Finding the strain along [11-20] under uniaxial stress that gives NbN (WC type) a chosen maximum zone-centre phonon frequency without LO shift

We look for the strain along [11-20] under uniaxial stress that brings the maximum zone-centre phonon frequency without LO shift of NbN (WC type) to 537.9 cm⁻¹ within 0.6 cm⁻¹, using r2SCAN in the unnamed code. The set of possible settings consists of -3, -2, -1 and 0 % and nothing in between.

We start at 0 % and obtain 534.7 cm⁻¹. The first run uses the extreme setting and gives a value that is too low. Only settings on one side remain, so the search moves to -1 %, which gives 538.2 cm⁻¹. We accept this result, since it falls within the tolerance around the target 537.9 cm⁻¹. The search ends after two runs.